Finding the pressure that gives VW2Si6 (Immm) a chosen mean nearest-neighbour distance

My aim was to find the pressure for which the mean nearest-neighbour distance of VW2Si6 (Immm) comes to 2.553 Å with an accuracy of 0.002 Å. I did this with PBEsol in VASP. Only 0, 4, 8, 12 and 16 GPa could be used as settings in my runs.

At 12 GPa, where I began, the value came out as 2.527 Å. The value so far was too low. Since pressure usually brings the atoms closer together, I moved to 8 GPa, which gave 2.539 Å. From a linear estimate based on the last two runs, the target should be at about 3.3 GPa. I ran the closest available setting, 4 GPa, and got 2.552 Å. Since this lies within the tolerance, I took it as the final result and stopped.